### Tuning the change in volume per atom of NbMoO5 (Amm2) by adjusting the pressure

The question here is at which pressure the change in volume per atom of NbMoO5 (Amm2) reaches −1.166 %, within 0.100 %. We answer it with PBE calculations in the unnamed plane-wave code. The calculations are restricted to the following settings: 2, 4, 6 and 8 GPa.

A first calculation at 8 GPa gives a value of −4.021 %.

With the first run at the extreme setting and its value too low, there is no room to move outward. The search proceeds with 6 GPa and obtains −3.098 %.

From a straight line through the latest two values, the target falls at roughly 1.8 GPa. Running the nearest setting, 2 GPa, gives −1.101 %.

This is within the tolerance, and the search ends with three runs in total.